### Which of the crystals of four elements has the wanted minimum direct gap

One candidate at a time, r2SCAN calculations in VASP give the minimum direct gap of 11 crystals of four elements, until one reaches 2.214 eV within 0.050 eV. The candidates and their volumes per atom, as found in earlier calculations, are these:

| candidate | structure | volume per atom (Å³) |
|---|---|---|
| Al3Ga2In2Sb7 | I-4m2 | 30.9 |
| Zr2HfTiO8 | Cmm2 | 12.1 |
| Zn3Be2TeS4 | R3m | 19.1 |
| AlInAsP | Pm | 24.2 |
| Sr2InSbO6 | P4/mmm | 13.7 |
| Y3Sc2InN6 | Cm | 13.3 |
| SrTiAl2O6 | I-42m | 9.9 |
| NbAlSn2O6 | Amm2 | 12.6 |
| Zn7Te5SeS | Cm | 26.2 |
| Al2Ga2InP5 | R3m | 21.4 |
| HfPbBi2O6 | Pmm2 | 17.3 |

Among crystals of four elements, a larger volume per atom has mostly gone with a smaller minimum direct gap in earlier results, and the search uses this.

1. We begin with AlInAsP. Its minimum direct gap comes out as 1.483 eV.
2. The result is below the target. We turn to Sr2InSbO6, whose volume per atom is smaller at 13.7 Å³, and obtain 2.237 eV.

That settles the search: this crystal is the one wanted.